# Finding the biaxial strain in the (001) plane that gives Zn6Al3GaO12 (Cm) a prescribed minimum direct gap

The minimum direct gap of Zn6Al3GaO12 (Cm) is to be brought to 2.092 eV, with a tolerance of 0.007 eV, by varying the biaxial strain in the (001) plane. All values are obtained from r2SCAN calculations in VASP. The settings at which a calculation may be performed are restricted to -1, 0, +1 and +2 %.

The search is begun at -1 %, where 2.107 eV is found. A result that is too high was obtained at the extreme setting used first. Hence only the settings on the remaining side need be considered. With 0 %, the value 2.073 eV is found. The search is ended without success. Although 2.092 eV is bracketed by the results for -1 % and 0 %, both lie outside the tolerance. The best available setting is -1 %, with 2.107 eV, while interpolation suggests that the target would be reached at about -0.6 %.